This search uses r2SCAN in the unnamed plane-wave code to calculate the minimum optical phonon frequency of 13 crystals of space group Cc, one at a time, until one comes to 133 cm⁻¹ within 4 cm⁻¹. The table below shows each candidate's mean nearest-neighbour distance, as found in earlier calculations.

```
candidate	mean nearest-neighbour distance (Å)
Al2TeSeS	2.3733
Ca2MgS3	2.5458
ZnCd2Se3	2.5218
BeCd2Se3	2.3782
Sb2TeSeS	2.5869
TiGeN2O	1.7982
Ga2S3	2.2471
Al2S3	2.2226
Ge2SiN4	1.7784
GaCuSiO4	1.6936
MgCd2Se3	2.6003
Ca2MgTe3	2.8910
Ca2MgSe3	2.6671
```

Earlier results for crystals of space group Cc show that those with a larger mean nearest-neighbour distance mostly have a lower minimum optical phonon frequency, which helps guide the choice. For the first candidate, Ca2MgS3, the calculated minimum optical phonon frequency is 54 cm⁻¹. Too low, so the next pick has a smaller mean nearest-neighbour distance. That is Ge2SiN4, at 1.7784 Å, and it comes out at 172 cm⁻¹. Too high, so the next pick has a larger mean nearest-neighbour distance. That is Al2S3, at 2.2226 Å, and it comes out at 88 cm⁻¹. The result is below the target. Moving to a smaller mean nearest-neighbour distance, we try TiGeN2O (1.7982 Å), which gives 135 cm⁻¹. This crystal meets the target, so the search is done.